Progress on adjusting strain along [0001] under uniaxial stress to bring the density of TaNb4N5 (P-6m2) to a target value

For TaNb4N5 (P-6m2), the task is to tune the strain along [0001] under uniaxial stress until the density is 9.77 g/cm³, within 0.01 g/cm³. Each setting is calculated with PBEsol in VASP. The setup allows runs at -2, -1, 0, +1 and +2 % only, and nothing in between.

A first run at -2 % yields 9.84 g/cm³.

Our current value was too high. Physics helps here: stretching a crystal usually lowers its density. That fixes the side of the next setting, -1 %, and the run there gave 9.77 g/cm³.

The value is within the tolerance, and we stopped the search at this point, after two runs in total.